### A target Debye temperature among crystals that contain tellurium

Here we search 11 crystals that contain tellurium for one whose Debye temperature comes to 198.2 K within 4.0 K. Calculations with PBEsol in the unnamed code are run for one candidate at a time.

The table below gives the known mean atomic mass of each candidate.

| candidate | structure | mean atomic mass (u) |
|---|---|---|
| CdTe | zinc blende | 120 |
| Cd2Hg2Te3Se | P3m1 | 136 |
| Ga2Cu2Te3S | C2 | 85 |
| In4Te3S3 | P1 | 94 |
| MgZn3Te2Se2 | P3m1 | 79 |
| Zn6TeSe3S2 | P2 | 68 |
| PtSnTe4 | Imma | 137 |
| MgZn2Te2Se | Cm | 82 |
| Hg3TeSeS | P3m1 | 140 |
| InCuTe2 | I-42d | 108 |
| Zn3In3AsP2Te3 | Cm | 88 |

For crystals that contain tellurium, earlier results show that the mean atomic mass and the Debye temperature mostly move in opposite directions, so that a higher mean atomic mass goes with a lower Debye temperature. We used this trend to pick the next candidate.

1. The calculation for PtSnTe4, the first candidate, gives 140.9 K.
2. We need to bring the value up, so the next crystal should have a lower mean atomic mass. We pick InCuTe2 (108 u) and get 199.7 K.

This crystal is therefore the one we set out to find, with 198.2 K as the target, and no further candidates needed checking.